Using PET-MAD-S 1.6 in UPET 0.3.1, we search for the biaxial strain in the (001) plane at which VC (rock salt) has a volume per atom of 9.01 Å³, to within 0.02 Å³. Calculations are available only at -1.6, -0.8, 0, +0.8 and +1.6 %.

A first run at 0 % returns 8.90 Å³. It is known that stretching a crystal usually gives it more volume. As the result was too low, the search moved to +1.6 % and obtained 9.14 Å³.

A straight line through the last two runs reaches the target at about +0.73 %. The nearest available setting, +0.8 %, gives 9.02 Å³. This result lies within the tolerance, which ends the search after three runs.

In order of execution, the runs are as follows.

```json
[
  {"strain (%)": 0, "volume per atom (Å³)": 8.90},
  {"strain (%)": 1.6, "volume per atom (Å³)": 9.14},
  {"strain (%)": 0.8, "volume per atom (Å³)": 9.02}
]
```